# Identification of a crystal with a specified electron affinity among films with (110) faces

This search concerns 15 films with (110) faces, of which one with an electron affinity within 0.100 eV of 3.555 eV is to be found. Each candidate is evaluated separately in VASP with HSE06. The geometries were taken from an earlier relaxation with PBEsol.

The following values of band gap were taken from earlier calculations on the candidates.

```
candidate	crystal structure	film	band gap (eV)
Cs2WCl4F2(110)	–	7 Å, F at the surface	0.83
NaI(110)	rock salt	6.8 Å	3.94
AlAgS2(110)	I-42d	8.0 Å	3.21
CaTe(110)	–	9 Å, Ca at the surface	2.45
CdS(110)	zinc blende	8.3 Å	2.74
ScAlN2(110)	P4/mmm	12.9 Å	2.36
SrO(110)	rock salt	5.4 Å	2.06
YScN2(110)	P4/mmm	9.4 Å	1.06
Be5Sn5Sb6As4(110)	–	11 Å, As at the surface	0.47
SrCaPBr(110)	P4/mmm	6.1 Å	1.73
InCuSe2(110)	I-42d	4.1 Å	2.15
ZrPtSn2Te8(110)	–	11 Å, Zr at the surface	0.43
Ga2PN(110)	–	8 Å, N at the surface	0.76
BaS(110)	rock salt	15.7 Å	2.55
ZrNF(110)	half-Heusler	9.1 Å	4.07
```

Among films with (110) faces, a larger band gap has mostly been found together with a smaller electron affinity in earlier results, and the search is guided accordingly. A first calculation for CdS(110) gave an electron affinity of 3.890 eV. Since the value was above the target, NaI(110) was tried next, with a larger band gap of 3.94 eV. The result was 2.172 eV. Joining the last two results by a straight line, the target corresponds to a band gap of approximately 2.97 eV. The calculation for AlAgS2(110), the nearest remaining candidate at 3.21 eV, gave 3.551 eV. The target of 3.555 eV is thereby met within the tolerance, and this crystal is identified as the one sought.